Which of 8 crystals that contain carbon has a Young's modulus of 402 GPa, within 9 GPa? The Young's modulus is calculated with PET-OMat-S in UPET, one candidate at a time. Earlier calculations give the formation energy for each candidate, as listed below.

<table>
<tr><th>candidate</th><th>structure</th><th>formation energy (eV/atom)</th></tr>
<tr><td>Sc3SnC</td><td>Pm-3m</td><td>−0.81</td></tr>
<tr><td>Hf2TaC3</td><td>Immm</td><td>−0.93</td></tr>
<tr><td>NbV4MoC6</td><td>P-6m2</td><td>−0.19</td></tr>
<tr><td>Hf3W3CN5</td><td>P3m1</td><td>−0.80</td></tr>
<tr><td>Ga2CS</td><td>R3m</td><td>−0.05</td></tr>
<tr><td>Ti4CN3</td><td>C2/m</td><td>−1.58</td></tr>
<tr><td>Zr4Nb2C3N3</td><td>P3m1</td><td>−1.21</td></tr>
<tr><td>Zr2Hf2C3N</td><td>R-3m</td><td>−1.22</td></tr>
</table>

For crystals that contain carbon, earlier results show that the Young's modulus is mostly lower where the formation energy is higher. This helps in choosing which candidate to try.

First comes Hf3W3CN5, with a Young's modulus of 314 GPa. That is too low, so the next candidate has a lower formation energy: Zr4Nb2C3N3, with −1.21 eV/atom. It gives 373 GPa. By a linear estimate from the last two results, the target lies near a formation energy of −1.41 eV/atom. The closest candidate left is Ti4CN3 (−1.58 eV/atom). It gives 424 GPa. The value lies above the target, so the next candidate needs a higher formation energy. Zr2Hf2C3N, with −1.22 eV/atom, gives 402 GPa. This is the crystal the search was aiming for.